## Finding the biaxial strain in the (10-10) plane that gives ScInS2 (P6_3/mmc) a chosen strain normal to the plane

The task is to find the biaxial strain in the (10-10) plane at which ScInS2 (P6_3/mmc) has a strain normal to the plane of 0.666 %. A deviation of 0.070 % is allowed. Each run uses PET-OMAD-S in UPET 0.3.1. Settings in between cannot be run. The allowed settings are -1, -0.5, +0.5 and +1 %.

We start at +0.5 %. The result is -0.330 %. Our value is too low. It is known that a crystal that is stretched in a plane usually gets thinner across it. This points to -0.5 % as the next setting. With -0.5 %, the value is 0.343 %. A linear estimate from the last two runs points to about -0.98 %. We take the nearest setting, -1 %. The result is 0.694 %. This value is close enough to the target. No further runs are needed.